The task is to find the pressure that brings the minimum optical phonon frequency of NaAlSi (P4/nmm) to 138 cm⁻¹, within 1 cm⁻¹. Each run is a calculation with PET-OMAD-S in UPET 0.3.1. Calculations are available only at the following settings: 0, 2, 4 and 6 GPa.

The first setting is 6 GPa. It gives 143 cm⁻¹. The value from the first run is too high. That run used the outermost setting, so nothing lies further in that direction. We therefore turn to 2 GPa, and obtain 134 cm⁻¹. The last two runs define a straight line. It meets the target at roughly 3.8 GPa. The closest setting available is 4 GPa, with a result of 138 cm⁻¹. The result is close enough to 138 cm⁻¹. The search is complete after three runs.